One of 10 films that contain aluminium is to be identified whose minimum direct gap comes to 1.516 eV, within 0.030 eV. The candidates are calculated in turn with PBE in VASP. The following table lists the candidates together with their mean nearest-neighbour distance, taken from earlier calculations.

| candidate | crystal structure | film | mean nearest-neighbour distance (Å) |
|---|---|---|---|
| Al3Ga2AsP4(11-20) | R3m | 7.9 Å | 2.36 |
| Al2GaAs3(100) | – | 8 Å, As at the surface | 2.46 |
| GaAlP2(100) | P-4m2 | 17.5 Å | 2.37 |
| Al3Ga2As2P3(100) | Imm2 | 7.9 Å | 2.38 |
| AlCuTe2(110) | I-42d | 4.3 Å | 2.56 |
| Al4Bi2SbP(11-20) | P3m1 | 6.5 Å | 2.59 |
| AlIn2As2P(010) | Cm | 8.4 Å | 2.47 |
| AlGaInAs3(010) | Cm | 8.3 Å | 2.50 |
| CaAl2InAs(11-20) | P3m1 | 4.4 Å | 2.68 |
| AlInBiSb(11-20) | R3m | 4.6 Å | 2.74 |

For films that contain aluminium, previous calculations indicate that the minimum direct gap is mostly smaller where the mean nearest-neighbour distance is larger. The candidates are selected on this basis.

Starting with CaAl2InAs(11-20), one obtains 0.723 eV.

The result falls short of the target. The next candidate is therefore Al2GaAs3(100), whose mean nearest-neighbour distance is smaller at 2.46 Å. Its result is 1.531 eV.

With this result the search among the crystals is complete, after two runs.